We ask at which strain along [010] under uniaxial stress the volume per atom of Si5Ge (C2/m) reaches 20.43 Å³, within 0.02 Å³, and answer this with PBEsol calculations in GPAW 26.7.0. Calculations are available only at the following settings: -2, -1, 0, +1 and +2 %.

At 0 %, the initial run returns 20.55 Å³. The current value is too high, and the physics offers a clear guide here: stretching a crystal usually gives it more volume. Following this, the search turns to -1 %, where the value is 20.43 Å³. With the result now inside the tolerance, the search ends. It required two runs in all.